Selection by density among crystals of space group Amm2

The task is to find which of 10 crystals of space group Amm2 has a density of 4.22 g/cm³, within 0.10 g/cm³. The density is calculated for one candidate at a time with PBEsol in GPAW. For all candidates, the mean atomic mass is available in advance. The values are as follows.

```
candidate,mean atomic mass (u)
Al3InAs4,62
Li6SbAs,30
Si3Ge2PbC2,58
SnPbSb2Cl2O4,70
Ti3VSi8,35
Ni2Pd4Ge3,85
ZrTi9Ge6,60
Al11In,34
CuSbS2,62
Zn4AlGa7,65
```

Earlier results for crystals of space group Amm2 show that those with a higher mean atomic mass mostly have a higher density. This trend guides the choice of candidates here.

First, Si3Ge2PbC2 was calculated, giving 5.62 g/cm³.

As the value is too high, the search moved to a lower mean atomic mass, choosing Ti3VSi8 (35 u). The calculation gave 4.24 g/cm³.

This identifies the crystal in question, and no further candidates were examined.